At which biaxial strain in the (001) plane does the in-plane stress of KTaO3 (cubic perovskite) reach 6.7 GPa, within 0.8 GPa? Calculations with LAK in VASP answer this. Calculations are available only at the following settings: -2, -1, +1 and +2 %.

At +2 %, the first calculation gives 8.9 GPa. The value so far is too high. Since more stretching needs more tensile stress, the next setting should lie on the side this indicates, so we try -1 %. It gives -5.3 GPa. The results at -1 % and +2 % enclose the target. We therefore run at +1 %, in between, and get 4.7 GPa. The results for +1 % and +2 % enclose the target of 6.7 GPa. These two settings are neighbours, so there is nothing in between to try, and neither result lies within the tolerance. The closest result is the one for +1 %, namely 4.7 GPa. On a straight line between the two, the target corresponds to roughly +1.5 %.